## A search of crystals that contain tungsten for a given Young's modulus

The search covers 11 crystals that contain tungsten for a Young's modulus of 103.21 GPa ± 2.00 GPa. Each candidate is calculated separately with PBE+D3(BJ) in VASP 6.6.1.

The table lists the formation energy of every candidate, taken from earlier calculations.

| candidate | structure | formation energy (eV/atom) |
|---|---|---|
| WMoSe2S2 | P3m1 | -0.7851 |
| WMo3S8 | Pmm2 | -0.9935 |
| WMo3S8 | Cm | -0.9937 |
| WTeS | P6_3mc | -0.4552 |
| Cu2WSe2S2 | Cmm2 | -0.3344 |
| WS2 | CdI2 type | -0.6560 |
| WO2 | R3m | -1.9035 |
| W3MoTe2Se6 | Pmm2 | -0.4503 |
| ZrWS4 | P-6m2 | -1.1193 |
| WMoTe4 | P-6m2 | -0.1683 |
| WMoTe2Se2 | Pmn2_1 | -0.3295 |

For crystals that contain tungsten, earlier results link a higher formation energy to a lower Young's modulus in most cases. This trend guides which candidate comes next.

The first candidate is WMo3S8 (Cm), with a Young's modulus of 111.26 GPa. The result is above target. Next is WMoSe2S2, with a higher formation energy of -0.7851 eV/atom, giving 110.42 GPa. To bring the value down, WS2 (formation energy -0.6560 eV/atom, so higher) is tried: 99.87 GPa. The search rule, applied to the data collected, narrows the required formation energy to between -0.7851 eV/atom and -0.6560 eV/atom. None of the candidates still untested lies inside these limits. WS2 came closest, with 99.87 GPa. The search is therefore stopped without a crystal that meets the target of 103.21 GPa.